The longitudinal speed of sound of 12 crystals that contain magnesium is calculated one candidate after another with MACE-MPA-0 in MACE, until one is within 0.200 km/s of 6.291 km/s. The mean atomic mass of each candidate is already known and is listed below.

| candidate | structure | mean atomic mass (u) |
|---|---|---|
| Mg2ZrTiO6 | R3 | 28.37 |
| MgHfSi | P6_3/mmc | 76.96 |
| Ca2MgSe3 | Cc | 56.90 |
| Mg3Si2GeAs6 | P31m | 54.27 |
| Mg5CdSe4S2 | Cm | 51.16 |
| Mg2HgSeS2 | P3m1 | 65.38 |
| Mg2ZnCdTe4 | Cm | 92.10 |
| MgTiO3 | R3c | 24.03 |
| LaMg2NbO6 | C2/m | 37.64 |
| Ca2MgAs2H4O10 | P-1 | 22.02 |
| MgZrTa2O8 | P2 | 50.45 |
| MgScGa3CdO8 | R3m | 37.06 |

Earlier results for crystals that contain magnesium show that those with a higher mean atomic mass mostly have a lower longitudinal speed of sound. This was used to guide the choice. The first calculation is for MgHfSi and gives 5.123 km/s. The result is too low, so a crystal with a lower mean atomic mass is chosen next: Ca2MgSe3, with 56.90 u. It gives 3.892 km/s. For Ca2MgSe3, the result moved away from the target despite the rule of thumb. This indicates that mean atomic mass alone is not decisive. Because the result is too low, MgTiO3 is calculated next, as its mean atomic mass of 24.03 u is lower. It gives 8.244 km/s. From the last two results, a linear estimate gives roughly 38.78 u for the mean atomic mass. The candidate left that comes nearest is LaMg2NbO6 (37.64 u). It gives 6.222 km/s. Since the result agrees with 6.291 km/s, this crystal is the one that was looked for.